## Target effective hole mass among crystals of four elements

Among 15 crystals of four elements, we look for one with an effective hole mass of 1.385 mₑ within 0.050 mₑ. The effective hole mass is calculated for one candidate at a time with PBE in VASP.

For each candidate, the band gap has been calculated before. These values are summarised in the table that follows.

| candidate | structure | band gap (eV) |
|---|---|---|
| SrHfFe2O6 | R3 | 0.9 |
| HfTiNi2Sn2 | Pmn2_1 | 0.4 |
| TaSn2BiO6 | R-3 | 2.0 |
| Y6ScInN8 | R-3m | 0.4 |
| Al3Ga3AsP5 | Pmm2 | 1.4 |
| ScAlInN3 | P-3m1 | 1.0 |
| Ag6BiSbSe6 | R3 | 0.7 |
| Zn4HgTeSe4 | Imm2 | 0.4 |
| KYTi2O6 | Amm2 | 2.3 |
| Cd6Te3Se2S | Cm | 0.3 |
| Sr2TaBiO6 | Pmm2 | 1.9 |
| YTlSeS | R3m | 1.4 |
| Ga2Tl2Te3Se | Cmmm | 0.5 |
| Cs4RbBr2F3 | P4/mmm | 4.0 |
| Ti2Ge3SnO9 | P4/mmm | 1.4 |

Earlier results are available for crystals of four elements. They show that the effective hole mass mostly rises with the band gap, so a larger band gap points to a larger effective hole mass. This guides the selection.

Candidate 1 is Cs4RbBr2F3. Its effective hole mass is 1.484 mₑ.

This result is too high, so the next candidate should have a smaller band gap. It is KYTi2O6, with a band gap of 2.3 eV, and gives 1.401 mₑ.

This crystal meets the target within the tolerance. The search is complete.